# Worked example: the pressure at which EuAl9Co2 (P6/mmm) reaches a given lattice parameter c

We wish to know the pressure at which the lattice parameter c of EuAl9Co2 (P6/mmm) comes to 3.7517 Å, give or take 0.0100 Å. Calculations with PET-OMat-S, carried out in UPET, will settle the question. The calculations can be carried out only at the following settings: 0, 5, 10 and 15 GPa.

Starting at 5 GPa, the result is 3.8191 Å.

Our value is too high at this stage. Since pressure usually shortens the lattice parameters, the next setting to try is 10 GPa, and it gives 3.7464 Å.

That result is close enough to the target of 3.7517 Å, and the search ends after two runs.

If we interpolate between the calculated points, exactly 3.7517 Å corresponds to about 9.64 GPa.